Which share of Cd replaced by Zn brings Cd3Br4F2 (I4/mmm) to the wanted volume per atom?

This report tracks a search: we vary the share of Cd replaced by Zn for Cd3Br4F2 (I4/mmm) until its volume per atom reaches 29.413 Å³ within 0.200 Å³, calculating with PBEsol in VASP. At present the workflow accepts just the settings 0, 33.3, 66.7 and 100 %.

The first run, at 100 %, gives 23.980 Å³. Because the first run starts at the end of the available range and falls short of the target, the search continues only on the remaining side. Setting 66.7 % follows and yields 24.397 Å³. We keep the direction and extend the step to 33.3 %. The result is 29.338 Å³. The result matches 29.413 Å³ within the tolerance, and the search stops after three runs.